Finding the pressure that gives CoP4 (Immm) the wanted lattice parameter a

The question here is at which pressure the lattice parameter a of CoP4 (Immm) reaches 3.264 Å, within 0.010 Å. We answer it with PBEsol calculations in VASP. Only a fixed set of settings is available for runs, namely 0, 3, 6 and 12 GPa.

Our first run is at 0 GPa, with a result of 3.289 Å. Running 3 GPa next gives 3.218 Å. The choice of side comes from the fact that pressure usually shortens the lattice parameters, and the value before it was too high. This search finishes without a setting inside the tolerance. The closest result is 3.289 Å, from 0 GPa. The target of 3.264 Å falls between the results of the neighbouring settings 0 GPa and 3 GPa, and a straight-line estimate places it near 1.1 GPa.